# The electron affinity of films with (11-20) faces that contain sulfur: locating a crystal with a wanted value

Here it is shown how one of 10 films with (11-20) faces that contain sulfur can be found with an electron affinity within 0.10 eV of 3.81 eV. Each calculation is made with r2SCAN in VASP and covers a single candidate.

From earlier calculations, the band gap is already available for every candidate. These values are shown below.

```
candidate        crystal structure   film  band gap (eV)
KCrS2(11-20)                  R-3m  7.2 Å          0.551
CdPbSeS(11-20)                P3m1  6.1 Å          1.425
MgBeHgS3(11-20)               P3m1  7.7 Å          2.316
MgHg2S3(11-20)                P3m1  8.2 Å          1.679
Cd4TeS3(11-20)                R-3m  7.8 Å          0.607
La2SO2(11-20)                P-3m1  6.0 Å          2.668
Zn2SeS(11-20)                 P3m1  7.8 Å          2.918
NaCrS2(11-20)                 R-3m  8.8 Å          0.450
RbYS2(11-20)                  R-3m  4.1 Å          3.494
MgS2(11-20)                   R-3m  4.0 Å          2.101
```

From earlier results it is known that, for films with (11-20) faces that contain sulfur, the electron affinity is mostly smaller when the band gap is larger. This rule, which is limited to films with (11-20) faces that contain sulfur, is followed here. The search is started with Cd4TeS3(11-20). Its electron affinity comes out as 4.63 eV. This result is too high, so a crystal with a larger band gap is chosen next: MgHg2S3(11-20), whose band gap is 1.679 eV. It gives 4.43 eV. The result lies above the target. For this reason MgBeHgS3(11-20) is taken next, as its band gap is larger (2.316 eV). A value of 3.72 eV is obtained. With this crystal the target is reached, so no further candidates need to be calculated.